In this example we search among 11 calcium-doped crystals. The goal is a change in volume per atom of -0.8 %, within 0.1 %. We run PBEsol calculations in Quantum ESPRESSO, one candidate after another. The next table shows one known value per candidate. It is the distance to the site's neighbours, taken from earlier calculations.

```
candidate   crystal structure                      defect  mean distance to neighbours (Å)
Sc5GaN6                P4/mmm  Ca-doped, cell of 48 atoms                           2.3287
YAlO3                    Imma  Ca-doped, cell of 40 atoms                           2.3768
SnO2                 P4_2/mnm  Ca-doped, cell of 24 atoms                           2.2354
Sc2CdS4                spinel  Ca-doped, cell of 28 atoms                           2.6124
YB6                     Pm-3m  Ca-doped, cell of 28 atoms                           3.0023
Na2TaO3                  C2/m  Ca-doped, cell of 36 atoms                           2.3643
Cs2NaLaCl6              Fm-3m  Ca-doped, cell of 40 atoms                           2.6754
Sr3Ti2O7               I4/mmm  Ca-doped, cell of 48 atoms                           2.7261
SrCd                CsCl type  Ca-doped, cell of 32 atoms                           3.3607
Sc2ZnO4                   R3m  Ca-doped, cell of 28 atoms                           2.3347
Na6S2ClO8F              Fm-3m  Ca-doped, cell of 36 atoms                           2.3674
```

For calcium-doped crystals, a larger distance to the site's neighbours mostly goes with a smaller change in volume per atom. Earlier results show this. It helps us pick the next candidate. The search starts at Ca-doped YB6. There the change in volume per atom is 0.7 %. The target is lower than this. We move to a crystal with a larger distance to the site's neighbours. That is Ca-doped SrCd, at 3.3607 Å. The result is -0.8 %. So this crystal matches the target of -0.8 %. We can stop the search now.